Task: among 14 crystals of space group Imm2 that contain tin, find one with a volume per atom of 23.010 Å³ ± 0.600 Å³. Each candidate is calculated separately with PBEsol in GPAW. The mean atomic mass of each candidate is already known:

```
candidate	mean atomic mass (u)
GeSn	96
SnSiO4	35
Mg2SnH2O5	25
Zn2Cd2SnTe5	111
Ge2SnTeSe2	92
SiGe4Sn	73
Si4Ge5Sn	59
CuAuSn2	124
Si5Sn	43
Nb2SnS	84
Ge3Sn2C	78
Sn2SeS3	69
Ge7Sn3	86
Ag2SnTe3	120
```

Guide for the choice: in earlier results for crystals of space group Imm2 that contain tin, the volume per atom was mostly larger where the mean atomic mass was higher.

1. The calculation for SnSiO4, the first candidate, yields 20.904 Å³.
2. The value falls short of the target, so the next candidate has a higher mean atomic mass. Si5Sn, at 43 u, gives 22.103 Å³.
3. From the last two results, a linear estimate puts the target near a mean atomic mass of 49 u. The next candidate is therefore Si4Ge5Sn, with 59 u. It gives 22.657 Å³.

This is the crystal that was looked for. Total: three runs.